Our target is a density of 9.39 g/cm³ for GaCo (CsCl type), within 0.02 g/cm³, and the setting to vary is the biaxial strain in the (111) plane. Each run is an r2SCAN calculation in VASP. The choice is limited, as the calculations can be carried out only at -1.5, -0.75, 0, +0.75 and +1.5 %.

We begin at 0 %, which yields 9.29 g/cm³. At this point the value is too low. It is well established that stretching a crystal usually lowers its density, so −1.5 % is the sensible next step. It gives 9.47 g/cm³. Drawing a straight line through the two most recent results puts the target near −0.83 %. We run at −0.75 %, the closest setting on offer, and get 9.38 g/cm³. That lies within the tolerance, and no further runs are needed.

Below, the runs are listed one by one, in the same order as they were performed.

```json
[
  {"strain (%)": 0, "density (g/cm³)": 9.29},
  {"strain (%)": -1.5, "density (g/cm³)": 9.47},
  {"strain (%)": -0.75, "density (g/cm³)": 9.38}
]
```